Goal: the biaxial strain in the (001) plane that brings the density of LaVO3 (Pnma) to 6.43 g/cm³, within 0.01 g/cm³. Each run is a calculation with PBE in VASP 6.6.1. The setup allows runs at -1, -0.5, 0, +0.5 and +1 %, with no settings in between or beyond these.

The first run, at 0 %, gives 6.46 g/cm³. So far the result is too high. It is known that stretching a crystal usually lowers its density. That points to +1 % as the next setting, and it gives 6.39 g/cm³. A linear estimate from the last two points puts the target near +0.43 %. I run at +0.5 %, the closest setting, and get 6.43 g/cm³. This lies within the tolerance of the target, so the search ends here.